The aim is to find the share of Ag replaced by Au that brings the volume per atom of InAgIN (I2_12_12_1) to 24.30 Å³, within 0.01 Å³. Each run is a PET-MAD-S 1.6 calculation in UPET 0.3.1. For reference, the available settings are 0, 25, 50, 75 and 100 %, and no others.

The search starts at 25 %, with a result of 24.25 Å³. The value is below the target, and a single run cannot tell the direction, so we try 75 % next. The result is 24.30 Å³. This lies within the tolerance, so the search ends after two runs.